I searched for the pressure that gives LaNb2AgO7 (I-4m2) a minimum direct gap of 0.53 eV, accepting a deviation of 0.03 eV. All runs used PBEsol with the unnamed plane-wave code. It should be said that the calculations are restricted to 0, 2.5, 5, 7.5 and 10 GPa.

At 10 GPa, the calculation gives 0.26 eV.

Since the starting point was an extreme setting and the result was too low, the search can only move in one direction. The next candidate is 5 GPa, and it yields 0.54 eV.

With the result inside the tolerance, the search stops at this point.